## Using thickness of a film with (10-10) faces to adjust the work function of PtBi (NiAs type)

The goal is a work function of 4.04 eV for PtBi (NiAs type), with a tolerance of 0.02 eV. We vary the thickness of a film with (10-10) faces and calculate each case with PBEsol in SIESTA. Only a fixed set of settings can be run: 3.8, 7.6, 11.3 and 15.1 Å.

The search begins at 7.6 Å, and this run gives 4.19 eV. Too high. Since one run gives no direction, the next run is at 11.3 Å, and it yields 4.10 eV. That step brought us closer but did not reach the target. We go on to 15.1 Å and obtain 4.05 eV. We are now within the tolerance, and the search is complete.